The question is which biaxial strain in the (001) plane brings the Fermi velocity of CuW (P4/mmm) to 5.563 ×10⁵ m/s, within 0.050 ×10⁵ m/s. Calculations with PBE in Elk 10.4.9 answer it. The structures were relaxed beforehand with PBEsol. The set of possible settings is limited to -3, -2, -1 and 0 %.

First setting: 0 %. Result: 4.979 ×10⁵ m/s. The first setting lay at the edge of the range. The resulting value was too low. The search could only continue in one direction. It continued with -2 %. The value there is 5.588 ×10⁵ m/s. At -2 %, the result is 5.588 ×10⁵ m/s. This meets the target of 5.563 ×10⁵ m/s. The search took two runs.